## Search over pressure for the target volume per atom of Sr2ZrTiO6 (P4/mmm)

For Sr2ZrTiO6 (P4/mmm), the pressure is varied until the volume per atom equals 12.743 Å³ within 0.020 Å³. Each run is a PBEsol calculation in Quantum ESPRESSO 7.5. The set of permitted settings is 0, 2, 4 and 6 GPa. Runs outside this set are not possible.

Starting at 0 GPa, the calculation gives 12.892 Å³. Pressure lowers the volume per atom. With the value too high, this points to 4 GPa as the next setting. Result: 12.614 Å³.

The last two runs, joined by a straight line, give an estimate of about 2.1 GPa. The next run is at 2 GPa, the nearest setting available, and gives 12.750 Å³. Result accepted: 12.750 Å³ at 2 GPa. This meets the target after three runs.